# Finding a crystal with a target effective hole mass among crystals of space group Cm

Out of 10 crystals of space group Cm, which has an effective hole mass of 3.43 mₑ, within 0.10 mₑ? I computed candidates one after another with SCAN in VASP. All structures had been relaxed with r2SCAN before these runs. Earlier calculations give the band gap of each candidate:

| candidate | band gap (eV) |
|---|---|
| AlIn3B2N6 | 0.966 |
| Cd3SeS2 | 1.235 |
| Si2Sn2SO7 | 1.426 |
| HfGa2MoO8 | 1.893 |
| Zn5HgTe6 | 1.011 |
| Zr2HfTiO8 | 3.324 |
| Zn5HgSe2S4 | 1.261 |
| Be5HgTe6 | 1.678 |
| Cd3TeSeS | 0.842 |
| GaAl3N4 | 4.071 |

Going by past results for crystals of space group Cm, those with a larger band gap mostly show a larger effective hole mass, and the candidate is chosen accordingly.

Cd3TeSeS goes first and gives an effective hole mass of 0.25 mₑ. As the value fell short of the target, Zr2HfTiO8, whose band gap is larger at 3.324 eV, was calculated next and gave 3.42 mₑ. It matches 3.43 mₑ, which ends the search after two runs.